Using GPAW with PBE+D3(BJ), runs at several settings were made to find the biaxial strain in the (0001) plane at which the volume per atom of WMoSe2S2 (P-6m2) is 17.6 Å³, within 0.1 Å³. Only the settings -3, -1.5, 0, +1.5 and +3 % were available for the runs.

At 0 %, the first calculation gives 18.5 Å³. It is known that stretching a crystal usually gives it more volume. As the current value was too high, this pointed towards −1.5 %, and that run returned 18.0 Å³.

A linear estimate from the last two runs puts the target near −2.7 %, so I chose the nearest available setting, −3 %, where the result is 17.6 Å³. This meets the target of 17.6 Å³ within the tolerance, which brought the search to an end.